This search covers 9 films that contain strontium. The target is a surface energy of 0.717 J/m², within 0.040 J/m². LDA calculations in Quantum ESPRESSO are run for one candidate at a time.

The candidates and their mean nearest-neighbour distances, known from earlier calculations, are shown in the table below.

```
candidate	crystal structure	film	mean nearest-neighbour distance (Å)
Sr2HfTiO6(100)	I4/m	8.3 Å	2.02
SrMgScCd(110)	P4mm	5.2 Å	2.92
SrPtAs(11-20)	P6_3/mmc	6.3 Å	2.64
BaSrCuO3(010)	Imm2	6.0 Å	2.10
Sr2MgWO6(100)	I4/m	11.0 Å	1.99
SrAlAg2Sb(100)	I4mm	8.9 Å	2.69
Sr3Ca2O5(010)	C2/m	5.2 Å	2.31
SrTiO3(100)	I4/mcm	10.9 Å	1.97
SrS(001)	rock salt	17.7 Å	2.93
```

Earlier results for films that contain strontium show that those with a larger mean nearest-neighbour distance mostly have a lower surface energy. This trend guides the choice of candidates.

The first candidate is SrS(001). Its surface energy comes out as 0.514 J/m². Too low, so we move to a smaller mean nearest-neighbour distance. The candidate is SrAlAg2Sb(100), at 2.69 Å. The calculation yields 0.947 J/m². From a linear estimate through the last two points, the target lies at a mean nearest-neighbour distance of about 2.82 Å. SrMgScCd(110), at 2.92 Å, comes closest and returns 0.810 J/m². After three runs, the screening stops without a suitable crystal. The wanted mean nearest-neighbour distance should lie between 2.92 Å and 2.93 Å, given the results and the rule that guided the search. No candidate left to try falls inside this window. The nearest value came from SrMgScCd(110), with 0.810 J/m².